**Search over share of Se replaced by S for a target density in InSbSe (Pm)**

This section determines the share of Se replaced by S that gives InSbSe (Pm) a density of 4.742 g/cm³, within 0.020 g/cm³, from HSE06+D3 calculations in VASP. The available settings are limited to 0, 25, 50, 75 and 100 %.

The first run, at 75 %, gives 4.839 g/cm³. The value exceeds the target. To find the direction, we run a second calculation at 25 %, which gives 5.052 g/cm³. The last two runs define a straight line that meets the target at about 98 %. We therefore calculate at 100 %, the nearest option, which gives 4.731 g/cm³. This lies within the tolerance of the target, and the search ends here.